Using PET-OMAD-S in UPET, runs on Al3In3As5P (P3m1) are made at several values of biaxial strain in the (0001) plane until the mean nearest-neighbour distance comes to 2.480 Å, within 0.002 Å. Only the settings -3, -1.5, 0, +1.5 and +3 % were available for the calculations.

The series began at 0 %, with a result of 2.491 Å. The present result is too high, and because stretching a crystal usually moves its atoms apart, the appropriate side of the range is clear. The next run, at -3 %, returned 2.468 Å.

The last two results, joined by a straight line, indicate roughly -1.4 %. At -1.5 %, the closest setting, the result was 2.480 Å. The result agrees with the target of 2.480 Å within the tolerance, so no further runs are needed. The search took three runs.